Finding the share of P replaced by Sb that gives BP (zinc blende) a target Debye temperature

The aim is to find the share of P replaced by Sb at which BP (zinc blende) has a Debye temperature of 714 K (tolerance 30 K). Calculations were run with PET-OMAD-S in UPET. The available settings are limited to 0, 25, 50, 75 and 100 %.

Run 1 is at 0 % and gives 967 K. The first run used a setting at one end of the available range, and its value was too high. Only settings on one side therefore remain, and the next is 25 %, which gives 717 K. This meets the target within the tolerance, and the search finished after two runs.